### A target bulk modulus among crystals of space group P31m

The search covers 10 crystals of space group P31m. Target: a bulk modulus of 173.77 GPa, within 7.00 GPa. Each candidate is calculated in turn, with PET-OMAD-S in UPET.

The formation energy of every candidate is known from earlier calculations. It is listed below.

```
candidate,formation energy (eV/atom)
Zr2Hf3TiC3N3,-1.3083
Al3GaIn5Sb3As6,-0.1791
Al2GaIn3N6,-0.5124
In6PN5,0.0050
Hf3W3C5N,-0.4062
In6Sb3As2P,-0.1033
AlGa2In3P6,-0.2956
Sc3GaIn2N6,-0.9833
YSc3Al3In2N9,-1.2332
Sr3Al6InCd2Sb3,-0.1674
```

Among crystals of space group P31m, a higher formation energy mostly goes with a lower bulk modulus. Earlier results show this. The choice of candidate follows it.

In6Sb3As2P is calculated first. It gives 46.86 GPa. Too low. Sc3GaIn2N6, with a lower formation energy of −0.9833 eV/atom, comes next. It yields 142.95 GPa. A straight line through the last two results points to a formation energy of roughly −1.2656 eV/atom. Among those left, YSc3Al3In2N9 is nearest with −1.2332 eV/atom. Its result is 200.49 GPa. The target of 173.77 GPa was not reached. The results point to a formation energy between −1.2332 eV/atom and −0.9833 eV/atom for the wanted crystal. This follows from the rule that guided the search. No untried candidate has a formation energy in that window. The best result was 200.49 GPa, for YSc3Al3In2N9.